This search covers 8 films that contain aluminium. The goal is a work function of 4.05 eV, within 0.03 eV. Each candidate is calculated in turn with PBEsol in VASP. Previously calculated values of the mean nearest-neighbour distance are shown below. Each row is one candidate.

```
candidate        crystal structure                    film  mean nearest-neighbour distance (Å)
Li3AlGa2O6(100)               C2/m                   8.4 Å                                1.854
NbAl2Ru(100)                 I-4m2                   7.9 Å                                2.582
AlNi3Si2(100)                    –  8 Å, Al at the surface                                2.280
MnAlPt(11-20)             P6_3/mmc                   8.6 Å                                2.530
Al2Cu(110)            antifluorite                  10.1 Å                                2.476
Al2NiPt(110)                P4/mmm                   4.2 Å                                2.481
Al2Cd(100)                    Immm                  13.0 Å                                2.759
Al4Ag3(100)                   C2/m                  11.4 Å                                2.695
```

The choice of candidate relies on earlier results for films that contain aluminium. In those results, the work function is mostly smaller where the mean nearest-neighbour distance is larger.

For Al2NiPt(110), the first candidate, the work function is 4.96 eV.

The value exceeds the target. The search moves to a larger mean nearest-neighbour distance. Al2Cd(100) has 2.759 Å and gives 4.05 eV.

This crystal meets the target. No further candidates were checked.